### Target volume per atom search across crystals of space group C2/m that contain nitrogen

Which of 10 crystals of space group C2/m that contain nitrogen reaches a volume per atom of 12.6 Å³, within 0.1 Å³? We compute candidates one by one using MACE-MPA-0+D3(BJ) in MACE 0.3.16. Known beforehand for all candidates, the mean atomic mass is:

| candidate | mean atomic mass (u) |
|---|---|
| Sc5InN6 | 35.30 |
| AlIn4N5 | 55.63 |
| Sc3Ga2InN6 | 39.43 |
| Sc3AlIn2N6 | 39.63 |
| Y2InN3 | 55.78 |
| Y2Sc3N5 | 38.27 |
| ScAl3Ga2N6 | 29.12 |
| YSc4InN6 | 38.97 |
| LaSc4InN6 | 43.13 |
| NbNO | 40.97 |

The choice follows a trend from earlier results: in crystals of space group C2/m that contain nitrogen, the mean atomic mass and volume per atom mostly rise together, so a higher mean atomic mass points to a larger volume per atom.

Y2InN3 goes first, with a volume per atom of 13.8 Å³.

The result lies above the target. Next is LaSc4InN6, whose mean atomic mass is lower (43.13 u), and it yields 12.6 Å³.

That matches 12.6 Å³, and the search ends with this crystal after two runs.